**Search among crystals of space group Cm for a crystal with a set mean nearest-neighbour distance**

It is to be found which of 10 crystals of space group Cm reaches a mean nearest-neighbour distance of 1.917 Å to within 0.030 Å. For this, PET-OMAD-S calculations in UPET are run on one candidate at a time.

The table below lists the known mean atomic mass of each candidate.

```
candidate	mean atomic mass (u)
TaVF	83.6
TaVSi2Ge2	72.2
Ga3InSbAs3	83.8
Cd4Ge4As3P5	70.0
YAl4InN6	33.0
CaVAsO6	29.1
AlGaIn2O6	42.2
ZnCd3HgSe5	99.8
Ta3Nb3CN5	75.3
Al2In2As3P	67.4
```

Among crystals of space group Cm, a higher mean atomic mass has mostly been found together with a larger mean nearest-neighbour distance in earlier results. The choice of the next candidate is guided by this.

A first calculation was made for ZnCd3HgSe5, giving 2.559 Å.

Since the result was too high, YAl4InN6 was chosen next for its lower mean atomic mass of 33.0 u. A value of 1.941 Å was obtained.

Since this crystal meets the target, it is taken as the result of the search, which required two runs.